This search examines 13 crystals that contain calcium for a maximum zone-centre phonon frequency without LO shift of 173 cm⁻¹, with a tolerance of 20 cm⁻¹. Each candidate is calculated individually with PBEsol, using GPAW. The table below lists the bulk modulus of the candidates, taken from earlier calculations.

\begin{tabular}{lrr}
\hline
candidate & structure & bulk modulus (GPa) \\
\hline
CaSe & rock salt & 52.4 \\
CaH2 & fluorite & 46.9 \\
CaMgGe & half-Heusler & 44.2 \\
BaCa2F6 & P-3m1 & 74.6 \\
Rb2Ca2BrCl5 & Cmmm & 25.6 \\
CaAlPO & P6\_3mc & 80.6 \\
SrCaSbI & P4/mmm & 32.7 \\
Ca3SeC & Pm-3m & 50.2 \\
CaSiGe & R3m & 60.4 \\
CaZn3O4 & P3m1 & 119.6 \\
CaAl2 & cubic Laves & 59.3 \\
CaLiAs & P-6m2 & 44.8 \\
CaMoSe4 & I4\_1/a & 37.5 \\
\hline
\end{tabular}

Earlier results for crystals that contain calcium show that those with a higher bulk modulus mostly have a higher maximum zone-centre phonon frequency without LO shift. This guides the choice of candidates.

The first candidate is CaSiGe, with a calculated maximum zone-centre phonon frequency without LO shift of 330 cm⁻¹. The value is above the target. A lower bulk modulus is therefore sought, and CaLiAs (44.8 GPa) is calculated next, giving 456 cm⁻¹. For CaLiAs the result departs from the target rather than approaching it. The bulk modulus therefore cannot be the sole guide, and further candidates are examined. As the result exceeds the target, the next candidate should have a lower bulk modulus. SrCaSbI, at 32.7 GPa, is chosen and yields 169 cm⁻¹. The calculation for SrCaSbI gives 169 cm⁻¹, which meets the target. The search thus ends after three runs.